To find which of 11 crystals that contain antimony reaches a density of 4.999 g/cm³ within 0.100 g/cm³, candidates are calculated in turn with r2SCAN+rVV10 in the unnamed code.

The table below gives the known mean atomic mass of every candidate.

| candidate | mean atomic mass (u) |
|---|---|
| AlB5Sb2N4 (P3m1) | 31.72 |
| PbSb4Te7 (P-3m1) | 132.29 |
| Cu3SbTe4 (I-42m) | 102.85 |
| LiAuSb (P4/nmm) | 108.56 |
| Sr2CaCu2Sb2O8 (I4/mmm) | 47.59 |
| Sr2Sb2S3O2 (C2/m) | 60.77 |
| GaBSb2 (P-6m2) | 81.01 |
| Bi5SbTe7Se2 (P3m1) | 147.85 |
| InCu2Sb (P-6m2) | 90.92 |
| Bi4Sb2Te8S (C2/m) | 142.15 |
| GaB2SbAs2 (P3m1) | 60.49 |

Among crystals that contain antimony, a higher mean atomic mass has mostly gone together with a higher density in earlier results, and the search uses this as a guide.

The first calculation, for InCu2Sb, yields a density of 8.209 g/cm³.

The value is above the target. The next candidate therefore has a lower mean atomic mass: AlB5Sb2N4, at 31.72 u, gives 4.280 g/cm³.

A straight line through the last two results puts the target at a mean atomic mass of about 42.55 u. Of the candidates left, Sr2CaCu2Sb2O8 (47.59 u) comes nearest, and it gave 5.638 g/cm³.

The search for a crystal with a target of 4.999 g/cm³ stops here without a result. Judging from the computed values and the guiding rule, such a crystal would need a mean atomic mass between 31.72 u and 47.59 u, and no candidate left to try lies in that interval. The nearest value came from Sr2CaCu2Sb2O8, which reached 5.638 g/cm³.